### Finding a target band gap among crystals that contain zirconium

The goal is a crystal with a band gap of 4.0 eV. A deviation of up to 0.2 eV is accepted. There are 11 crystals that contain zirconium to choose from. We calculate them one by one with PW91 in VASP. A separate relaxation with PBEsol gave the crystal structures used here.

We already know the mean atomic mass of every candidate. The values are listed here.

| candidate | structure | mean atomic mass (u) |
|---|---|---|
| ScZrCu2 | Pm | 66 |
| ZrTaC2 | R-3m | 74 |
| Zr2AuRhSn2 | R3m | 120 |
| ZrHfC2 | R-3m | 73 |
| ZrO2 | Pca2_1 | 41 |
| ZrTiSi2 | Pmc2_1 | 49 |
| Sr2ZrPbO6 | Amm2 | 57 |
| ZrHf3O8 | Amm2 | 63 |
| ZrSiO4 | F-43m | 31 |
| ZrHfSiGe | Pmmm | 93 |
| ZrSi2O6 | C222 | 27 |

For crystals that contain zirconium, a higher mean atomic mass mostly goes with a smaller band gap. The search uses this trend to pick candidates.

The search begins with ZrTaC2, which gives a band gap of 0.0 eV. The value falls short of the target. A lower mean atomic mass is called for. ZrSi2O6 has 27 u and gives 5.2 eV. From the last two results, a linear estimate gives a mean atomic mass of about 38 u. Among the remaining crystals, ZrO2 is nearest, at 41 u. The calculation gives 3.9 eV. This is the crystal that was looked for. The search took three runs.